# Finding the strain along [0001] under uniaxial stress at which AuSn (NiAs type) reaches a wanted transverse strain

Using SIESTA with AM05, we search for the strain along [0001] under uniaxial stress at which the transverse strain of AuSn (NiAs type) equals 0.179 %, allowing 0.040 %. Runs can be performed at -1.5, -0.75, +0.75 and +1.5 %, but not at any intermediate setting.

We start at −1.5 %, which gives 0.423 %. Because a crystal that is stretched in one direction usually shrinks across it, a value that is too high points toward +0.75 %. That run gives −0.216 %. Fitting a straight line to the last two runs gives about −0.64 %. Running at −0.75 %, the nearest setting, yields 0.205 %. This is within the tolerance, so the search ends here after three runs.